We search 16 crystals of three elements for a mean nearest-neighbour distance of 2.910 Å, within 0.020 Å. Candidates are calculated one by one with PET-OMat-S in UPET. The candidates and their known mean atomic mass are as follows.

```
candidate          mean atomic mass (u)
BaPd2As2 (I4/mmm)                   100
ZrSnTe4 (Cmmm)                      120
GaIn5P6 (P31m)                       69
Ni2AgIr3 (P3m1)                     134
TaAl2Pt (I4/mmm)                    107
LaOs3Pb2 (P6/mmm)                   187
MnCdTe2 (Pmn2_1)                    106
Li6MnCl8 (Fm-3m)                     25
Ge3Se2S (Immm)                       68
HfTi6C7 (R-3m)                       39
FeCo8Se8 (Fm-3m)                     68
Al3Ni2Pt (P4/mmm)                    66
Hg5Te2S3 (I-4m2)                    135
MgAlSi4 (P2/m)                       27
Ge5TeSe4 (C2/m)                      81
GaCuSe2 (I-42d)                      73
```

Among crystals of three elements, those with a higher mean atomic mass mostly have a larger mean nearest-neighbour distance, according to earlier results. The search follows this.

TaAl2Pt is tried first. Its mean nearest-neighbour distance is 2.821 Å. Since the value is too low, the next candidate has a higher mean atomic mass. That is ZrSnTe4, with 120 u. Its result is 2.897 Å. That matches the target of 2.910 Å. The search ends here.